The task: find the strain along [0001] under uniaxial stress that gives Si5SnC6 (P3m1) a volume per atom of 11.37 Å³, within 0.02 Å³. We calculate with PBEsol in VASP. The runs exist for 0, +1.5, +3 and +4.5 %, and for no other settings.

The first run, at 0 %, gives 11.22 Å³. Our current result is too low. Because stretching a crystal usually gives it more volume, we choose +1.5 % next. That run gives 11.36 Å³. This meets the target of 11.37 Å³. The search ends.